# Finding a target maximum zone-centre phonon frequency without LO shift among crystals of four elements

The runs below search 11 crystals of four elements for one whose maximum zone-centre phonon frequency without LO shift is 368 cm⁻¹, allowing 20 cm⁻¹ either way. Each run covers one candidate and uses MACE-MPA-0 in MACE 0.3.16.

The table below lists the mean nearest-neighbour distance of each candidate, taken from earlier calculations.

\begin{tabular}{lrr}
\hline
candidate & structure & mean nearest-neighbour distance (Å) \\
\hline
Hf2TiWN4 & P2/m & 2.186 \\
ZrRu2MoN2 & P4mm & 2.088 \\
K4BiAsO5 & Amm2 & 2.249 \\
LuScTi2O6 & P-3m1 & 2.036 \\
Sc2TiSiO7 & Cm & 1.792 \\
CaHgSeO & P3m1 & 2.415 \\
CuAuSnBi & P2/m & 2.753 \\
Sr3ZrSn2O9 & Pmm2 & 2.210 \\
ScAlGa2O6 & P4/mmm & 2.051 \\
V2WMo2C5 & R-3m & 2.127 \\
VCoNiSi3 & R3m & 2.342 \\
\hline
\end{tabular}

Within crystals of four elements, previous results show an opposite trend between the two properties: as the mean nearest-neighbour distance increases, the maximum zone-centre phonon frequency without LO shift mostly decreases. The next candidate is chosen with this in mind.

The search starts with LuScTi2O6, whose maximum zone-centre phonon frequency without LO shift turns out to be 576 cm⁻¹.

To bring the result down, the search picks a crystal with a larger mean nearest-neighbour distance: K4BiAsO5 (2.249 Å). It gives 751 cm⁻¹.

K4BiAsO5 did not follow the rule of thumb: its result lies further from the target. The mean nearest-neighbour distance is therefore not all that matters. The search goes on. To bring the result down, the search picks a crystal with a larger mean nearest-neighbour distance: CuAuSnBi (2.753 Å). It gives 173 cm⁻¹.

The last result is too low, so a crystal with a smaller mean nearest-neighbour distance is next: CaHgSeO, whose mean nearest-neighbour distance is 2.415 Å. It gives 370 cm⁻¹.

This crystal fits the search, and no further candidates are needed.